## A search among crystals that contain indium for a prescribed formation energy

Among 13 crystals that contain indium, a crystal is sought whose formation energy equals −2.18 eV/atom to within 0.05 eV/atom. Candidates are calculated one after the other with PET-MAD-S 1.6 in UPET.

The following table gives the mean atomic mass of every candidate, which is known in advance.

| candidate | structure | mean atomic mass (u) |
|---|---|---|
| AlInS3 | R32 | 47.60 |
| InCuF4 | C2/m | 42.39 |
| InTl | R-3m | 159.60 |
| Al2GaIn3As4P2 | Pm | 69.15 |
| Ca2InAgSe4 | I-42m | 77.34 |
| InAlN2 | R3m | 42.45 |
| In4BiP3 | I4mm | 95.15 |
| BeInN | Cmce | 45.95 |
| Sr2InCdHg4 | R-3m | 150.60 |
| GaInSb2 | R-3m | 107.02 |
| AlGa2In3N6 | Cm | 49.58 |
| InTl2Cl3 | Cmmm | 104.99 |
| GaInN2 | P4/mmm | 53.14 |

Within crystals that contain indium, earlier results show a higher formation energy mostly accompanying a higher mean atomic mass, which guides the selection.

1. The first candidate is Sr2InCdHg4, whose formation energy comes out as −0.44 eV/atom.
2. This is too high, so a crystal with a lower mean atomic mass is taken next: InCuF4, whose mean atomic mass is 42.39 u. It gives −2.19 eV/atom.

This crystal is therefore the one sought, and the search ends.